Which of 12 films with (10-10) faces has an ionisation energy of 4.97 eV, within 0.07 eV? I calculated the ionisation energy with LDA in GPAW, one candidate at a time. The table below lists the band gap of each candidate, taken from earlier calculations.

| candidate | crystal structure | film | band gap (eV) |
|---|---|---|---|
| GeS2(10-10) | P3_221 | 11.5 Å | 1.788 |
| GaAs(10-10) | wurtzite | 13.7 Å | 0.831 |
| Cd3TeSe2(10-10) | – | 11 Å, Te at the surface | 0.663 |
| SiGe3(10-10) | P6_3mc | 13.6 Å, H-capped | 0.571 |
| K2BrCl(10-10) | R-3m | 5.1 Å | 3.769 |
| Mg2ZnO3(10-10) | P-3m1 | 5.1 Å | 1.936 |
| MgS(10-10) | wurtzite | 7.0 Å | 3.250 |
| CdSe(10-10) | – | 11 Å, Se at the surface | 1.044 |
| Cs2ICl(10-10) | R-3m | 10.1 Å | 3.090 |
| Cd3Te2Se(10-10) | – | 12 Å, Se at the surface | 1.038 |
| B6AsP2N3(10-10) | P31m | 13.0 Å | 0.160 |
| Al5InSb6(10-10) | P31m | 19.6 Å | 0.812 |

For films with (10-10) faces, earlier results indicate that a larger band gap mostly goes with a higher ionisation energy, and I chose the candidates with this in mind.

I started with CdSe(10-10), which gives 5.79 eV.

The result lies above the target, so the next candidate was B6AsP2N3(10-10), with a smaller band gap of 0.160 eV. Its result is 4.42 eV.

The linear estimate from the last two results is a band gap of about 0.515 eV. Among the remaining crystals, SiGe3(10-10) with 0.571 eV is nearest, and its result is 4.45 eV.

That is too low, so I turned next to a crystal with a larger band gap: Cd3Te2Se(10-10), whose band gap is 1.038 eV. It gives 5.72 eV.

A straight line through the last two results puts the target at a band gap of about 0.762 eV. Of the remaining candidates, Al5InSb6(10-10) comes closest (0.812 eV), and it gives 4.96 eV.

This crystal meets the target of 4.97 eV, and I ended the search here.